Selecting one of the crystals of space group Pm by longitudinal speed of sound

The aim is to find which of 13 crystals of space group Pm has a longitudinal speed of sound of 3.16 km/s, to within 0.20 km/s. The longitudinal speed of sound is calculated for one candidate at a time with PET-MAD-S 1.6+D3(BJ) in UPET. The search is guided by the mean atomic mass, which is already known for all candidates:

```
candidate,mean atomic mass (u)
Al4AsP3,34.47
In4TeS3,85.38
YScAl4N6,27.15
In4SeS3,79.30
ZnHg3SeS3,105.29
TaSbO5,54.67
Hg4Se3S,133.92
Ga4AsP3,55.84
La2BrCl5,66.87
Mg2Cd2TeSeS2,68.02
In4Se3S,91.03
In4AsP3,78.39
YSc4AlN6,31.65
```

For crystals of space group Pm, previous results indicate that the longitudinal speed of sound is mostly lower where the mean atomic mass is higher, and the search makes use of this. Starting with Al4AsP3 gives a longitudinal speed of sound of 7.20 km/s. Since the result is above the target, In4Se3S is chosen next for its higher mean atomic mass of 91.03 u. Its result is 3.22 km/s. This meets the target of 3.16 km/s to within tolerance, and the search among the crystals ends.